## Search over biaxial strain in the (0001) plane for a chosen density in NiPtTe2 (R3m)

This section records a search for the biaxial strain in the (0001) plane that brings the density of NiPtTe2 (R3m) to 9.859 g/cm³, with a tolerance of 0.010 g/cm³. All runs use PBEsol in CP2K 2026.2. Calculations are available only at the following settings: -1.6, -0.8, 0, +0.8 and +1.6 %.

The search begins at -0.8 %, which gives 9.895 g/cm³. The next run uses +0.8 % and gives 9.782 g/cm³. This choice follows from the value so far being too high, since stretching a crystal usually lowers its density. The last two runs, joined by a straight line, point to about -0.29 %. The nearest setting that can be used is 0 %, giving 9.837 g/cm³. Neither -0.8 % nor 0 %, which are neighbouring settings, gives a result within the tolerance, although the target of 9.859 g/cm³ lies between their values. The better of the pair is 0 %, giving 9.837 g/cm³. Interpolating linearly, the target would be met at about -0.30 %.